**Determination of the share of Cd replaced by Zn at which CdTe (zinc blende) attains a specified transverse speed of sound**

At which share of Cd replaced by Zn does the transverse speed of sound of CdTe (zinc blende) come to 1.549 km/s, to within 0.030 km/s? This is answered here by PBEsol calculations using VASP 6.6.1. Runs are limited to the following settings: 0, 25, 50, 75 and 100 %.

The search is begun at 75 %, where 1.877 km/s is found. The value is above the target, and the direction of change is not yet known, so 50 % is tried next. It gives 1.759 km/s. A linear estimate from the last two results places the target near 6 %. The closest setting available is 0 %, which yields 1.544 km/s. The target of 1.549 km/s is thus reached within the tolerance, and the search ends here.